One at a time, candidates from 12 crystals with the cubic perovskite structure are calculated with SevenNet-0 in SevenNet 0.13.0 until one shows a Debye temperature of 159 K, within 10 K. Earlier calculations give the mean nearest-neighbour distance of each candidate, as listed below.

| candidate | mean nearest-neighbour distance (Å) |
|---|---|
| CsGaCl3 | 2.8261 |
| NaNiF3 | 2.1641 |
| KNiF3 | 2.2051 |
| RbZnF3 | 2.2681 |
| TiGeO3 | 2.1000 |
| CsNiF3 | 2.2971 |
| RbNiF3 | 2.2404 |
| CsCdBr3 | 3.0410 |
| SrPbO3 | 2.3225 |
| HfSnO3 | 2.2436 |
| CaRuO3 | 2.1298 |
| YCuO3 | 2.0485 |

The choice of candidates rests on earlier results for crystals with the cubic perovskite structure: in these, a larger mean nearest-neighbour distance usually comes with a lower Debye temperature.

The first candidate is RbNiF3, whose Debye temperature comes out as 361 K.

The result is too high. The next candidate therefore has a larger mean nearest-neighbour distance: CsGaCl3, at 2.8261 Å, which gives 212 K.

By a linear estimate, a mean nearest-neighbour distance of about 3.0344 Å should meet the target. Among the remaining crystals, CsCdBr3 lies nearest with 3.0410 Å. Its result is 154 K.

After three runs, CsCdBr3 is found to meet the target, with 154 K.